The aim is a density of states near the Fermi level of 0.566 states/eV per atom for TlPt5Si (P4/mmm), within 0.005 states/eV per atom, by changing the biaxial strain in the (001) plane. Each setting was calculated with PBEsol, using GPAW 26.7.0. Since the calculations can only be done at 0, +0.75, +1.5 and +2.25 %, the question really comes down to which of these settings gets closest.

Starting at 0 %, the value is 0.460 states/eV per atom.
Starting at an extreme setting has a useful consequence here: the value was too low, so every remaining candidate lies on the same side. The next run used +0.75 % and returned 0.493 states/eV per atom.
If the value changed linearly, the target would be reached near +2.41 %. So the next run is at +2.25 %, the nearest setting available, giving 0.565 states/eV per atom.
That is close enough to 0.566 states/eV per atom, so no further runs were needed.